Screening crystals that contain oxygen by density

The question is which of 9 crystals that contain oxygen comes within 0.300 g/cm³ of a density of 9.041 g/cm³. Calculations with PBEsol in GPAW check one candidate at a time. The following list shows the mean atomic mass, known for all candidates.

| candidate | mean atomic mass (u) |
|---|---|
| WO2 (Pa-3) | 71.9 |
| Ti3VO8 (C222) | 26.9 |
| KAlO2 (Fd-3m) | 24.5 |
| HfV2PbO6 (Fm-3m) | 58.4 |
| ScCuW2O8 (P2) | 50.3 |
| KYNb2O6 (I-42m) | 41.0 |
| SnO2 (P6_3/mmc) | 50.2 |
| Y2Au2S3O (Pm) | 85.5 |
| Hf3NbO8 (Pm-3m) | 63.0 |

For crystals that contain oxygen, earlier results link a higher mean atomic mass to a higher density in most cases. The search uses this to pick candidates.

We start with Hf3NbO8. Its density comes out as 9.915 g/cm³.

Since the value is too high, we choose ScCuW2O8, whose mean atomic mass is lower at 50.3 u. Its result is 7.423 g/cm³.

A linear estimate points to a mean atomic mass of roughly 58.5 u. The closest remaining candidate is HfV2PbO6, with 58.4 u. It yields 8.876 g/cm³.

This is the crystal sought. The search takes three runs in all.